Aim: find the share of C replaced by Si at which the density of C (diamond) reaches 2.440 g/cm³, within 0.060 g/cm³. Calculations with optB88-vdW in VASP 6.6.1 answer this. Runs are possible only at 0, 37.5, 50, 87.5 and 100 %.

At 50 %, the first run gives 3.167 g/cm³. This is too high. The direction is not yet known, so a second run is made at 87.5 %. It gives 2.465 g/cm³. This is close enough. The search stops.